At what biaxial strain in the (100) plane does the volume per atom of CdP2 (Pna2_1) come to 23.077 Å³, give or take 0.040 Å³? This search answers the question with r2SCAN calculations run in VASP 6.6.1. Runs are available at -1, 0, +1 and +2 % and at no other settings.

A first calculation at 0 % returns 23.346 Å³.

The value obtained so far is too high. Since stretching a crystal usually gives it more volume, the next run uses −1 %, which gives 23.079 Å³.

That is within the tolerance, and the search stops here, after two runs in total.